Among 10 crystals of three elements, the aim is to find one whose transverse speed of sound is 2.306 km/s, within 0.100 km/s. Each candidate is calculated in turn with SevenNet-0 using SevenNet.

Earlier calculations give the mean nearest-neighbour distance of each candidate, as listed below.

| candidate | structure | mean nearest-neighbour distance (Å) |
|---|---|---|
| VWSi2 | Pmc2_1 | 2.4461 |
| AlRu2Si | P4/mmm | 2.5546 |
| Ni2PdPt | I4/mmm | 2.6278 |
| Al2NiPt | I4/mmm | 2.5929 |
| MoSiO4 | Cmmm | 1.8354 |
| Pd3GePb2 | R-3m | 2.7433 |
| CrWSi4 | Cmmm | 2.5489 |
| In2BAs3 | P3m1 | 2.4088 |
| Nb6CoRh | P-4m2 | 2.6158 |
| VGeO4 | P-42_1m | 1.9175 |

The choice is guided by a trend seen in earlier results for crystals of three elements: those with a larger mean nearest-neighbour distance mostly show a lower transverse speed of sound.

First, Ni2PdPt is calculated. Its transverse speed of sound is 2.112 km/s.

Since the value is too low, the search turns to a smaller mean nearest-neighbour distance, choosing CrWSi4 (2.5489 Å). It gives 3.181 km/s.

A linear estimate places the target at a mean nearest-neighbour distance of about 2.6135 Å. The nearest candidate still available is Nb6CoRh, with 2.6158 Å, and its result is 2.340 km/s.

With this result the target is met, and the search among the crystals is complete.